Co2NiS4 (spinel): reaching a set volume per atom by adjusting biaxial strain in the (001) plane

For Co2NiS4 (spinel), I want to know at which biaxial strain in the (001) plane the volume per atom equals 13.839 Å³ to within 0.030 Å³. I run UPET 0.3.1 with PET-MAD-S 1.6 at a series of settings to find out. For this question I am limited to the settings -3, -2, -1 and 0 %, and I cannot place runs between them.

I started at 0 %, which gives 14.343 Å³.

The value so far was too high. Since stretching a crystal usually gives it more volume, I moved to -1 %, on the side this points to, and obtained 14.180 Å³.

Fitting a line to the last two runs puts the target at about -3.1 %, so I went to -3 % as the nearest setting. It gives 13.842 Å³.

That is close enough to the target of 13.839 Å³, and the search ends here.